### Dependence of the lattice parameter b of LiMnO2 (Pmmn) on pressure

Target: a lattice parameter b of 5.7662 Å ± 0.0060 Å for LiMnO2 (Pmmn). Setting varied: pressure. Method: CHGNet 0.3.0 in the chgnet package. Runs are available only at 0, 2, 4 and 6 GPa.

Run 1 at 0 GPa: 5.8479 Å. Because pressure usually shortens the lattice parameters, a value that is too high calls for a move toward 4 GPa. That run gives 5.7676 Å. This is within the tolerance, and the search ends.